At which biaxial strain in the (010) plane does the minimum direct gap of HfTi3O8 (Cmmm) reach 2.140 eV, within 0.005 eV? This is determined here through PBEsol calculations in Quantum ESPRESSO 7.5. Only the settings -1.5, -0.75, 0, +0.75 and +1.5 % are accessible to the calculations.

A first calculation is made at -1.5 %, with the result 2.163 eV. An extreme setting was used for the first run, and the resulting value exceeded the target. The remaining settings all lie on one side of it. Of these, -0.75 % came next and gave 2.143 eV. This lies within the tolerance, and the search ends here.